## Searching over the share of N replaced by C for a wanted distance to the site's neighbours of ScIn3N4 (Pm)

This search concerns ScIn3N4 (Pm). We want its distance to the site's neighbours to come to 2.195 Å, within 0.002 Å, by choosing the share of N replaced by C. Each setting is calculated with PBEsol in VASP 6.6.1. The calculations can be done only at 0, 6.25, 12.5 and 25 %.

The first run is at 6.25 %. It gives 2.169 Å.

Too low so far. A single run cannot show the direction. We therefore try 0 %, which gives 2.153 Å.

By a straight line through the last two points, the target lies at about 16.4 %. We run at 12.5 %, the nearest setting. This gives 2.170 Å.

A straight line through the last two runs reaches the target at about 30.9 %. The nearest available setting is 25 %. It gives 2.196 Å.

The result agrees with 2.195 Å within the tolerance. The search ends after four runs.